Goal: find the pressure at which the lattice parameter b of NbPtTe4 (P2/m) is 3.762 Å, give or take 0.004 Å. The calculations are done with PBE+D3(BJ) in VASP. Runs can only be done at the following settings: 0, 1.5, 3 and 4.5 GPa.

Our first run is at 0 GPa, with a result of 3.820 Å. Running 1.5 GPa next gives 3.790 Å. The choice of side comes from the fact that pressure usually shortens the lattice parameters, and the value before it was too high. Drawing a straight line through the last two results puts the target near 2.9 GPa. We run the closest setting, 3 GPa, and get 3.764 Å. This is close enough to the target of 3.762 Å, which ends the search after three runs.